This problem asks for the strain along [0001] under uniaxial stress that brings the uniaxial stress of AlGaSbAs (P3m1) to -1.7 GPa, within 0.2 GPa. Each run is a PBE calculation in VASP. Runs are possible at -1.6, -0.8, +0.8 and +1.6 %, and at no intermediate or other setting.

The search begins at +1.6 %, where the result is 1.7 GPa. The result so far is too high, and since more stretching needs more tensile stress, the setting -0.8 % is the appropriate next step. It gives -0.9 GPa. A linear estimate from the last two results places the target at about -1.54 %. The closest setting available, -1.6 %, gives -1.8 GPa. The target is thus met within the tolerance, and the search concludes after three runs.

The table below summarises every run described so far, arranged in the order of execution.

| strain (%) | uniaxial stress (GPa) |
|---|---|
| 1.6 | 1.7 |
| -0.8 | -0.9 |
| -1.6 | -1.8 |